The question is at which pressure the lattice parameter a of Si2GeN4 (Pm) reaches 7.827 Å, within 0.030 Å. We answer it with GFN1-xTB calculations in tblite 0.8.0. The available runs are at 0, 5, 10 and 20 GPa only.

At 0 GPa the result is 7.939 Å. So far the result is too high. The physics helps here: pressure usually shortens the lattice parameters. Following that, we run 10 GPa and obtain 7.661 Å. A straight line through the last two runs reaches the target at about 4.0 GPa. The nearest available setting is 5 GPa, and it gives 7.825 Å. That lands within the tolerance around the target 7.827 Å, and we stop.